Which of 12 films with (0001) faces has a surface energy of 0.70 J/m², within 0.06 J/m²? To find out, we calculate the surface energy with PET-OMAD-S in UPET 0.3.1, one candidate at a time.

The following table gives, for each candidate, the mean nearest-neighbour distance found in earlier calculations.

```
candidate,crystal structure,film,mean nearest-neighbour distance (Å)
HgSn3(0001),P6_3/mmc,11.0 Å,3.22
SrIn3(0001),P6_3/mmc,10.0 Å,3.20
Li3Ga2(0001),R-3m,18.4 Å,2.60
Fe(0001),hcp,5.7 Å,2.33
Pb(0001),hcp,5.8 Å,3.29
NbGe2(0001),P6_222,11.4 Å,2.63
Al2O3(0001),P3_121,8.3 Å,1.71
Na3Bi(0001),P6_3/mmc,19.3 Å,3.16
InAuSn(0001),R-3m,15.3 Å,2.84
Mg3Au(0001),P6_3/mmc,4.3 Å,2.75
Ga2InAu2(0001),P6_3/mmc,6.6 Å,2.59
LiAg2(0001),P-3m1,6.8 Å,2.69
```

Earlier results for films with (0001) faces show that those with a larger mean nearest-neighbour distance mostly have a lower surface energy. We used this to guide our choice of candidates. The first candidate is NbGe2(0001), and its surface energy comes out as 1.67 J/m². We need to bring the value down, so the next crystal should have a larger mean nearest-neighbour distance. We pick Na3Bi(0001) (3.16 Å) and get 0.25 J/m². The last two results define a straight line, which meets the target at a mean nearest-neighbour distance of about 2.99 Å. Of the remaining candidates, InAuSn(0001) with 2.84 Å is nearest to this, and it gives 0.47 J/m². Since we are below the target, we look for a smaller mean nearest-neighbour distance. For LiAg2(0001) it is 2.69 Å, and the result is 0.73 J/m². This is the crystal we were looking for, so the search ends here after four runs.